At which share of La replaced by Y would the volume per atom of La2Zr2O7 (Fd-3m) come to 14.25 Å³, within 0.06 Å³? We answered this with r2SCAN runs in VASP 6.6.1. The search was limited to the settings for which runs were possible, namely 0, 25, 50, 75 and 100 %.

We started at 75 %, which gave 13.46 Å³. The value was below the target, and the direction was not yet known, so we tried 100 % next. This gave 13.15 Å³. A linear estimate from the last two runs put the target near 11 %, so we ran at 0 %, the closest setting available. It gave 14.36 Å³. The results at 0 % and 75 % bracketed the target. A run at 50 %, between the two, gave 13.76 Å³. With the target between the values at 0 % and 50 %, the next choice was 25 %. This gave 14.06 Å³. No available setting reached the target of 14.25 Å³ within the tolerance. It lay between the results for the neighbouring settings 0 % and 25 %, of which 0 % was closer at 14.36 Å³. Drawing a straight line between the two gave about 9 %.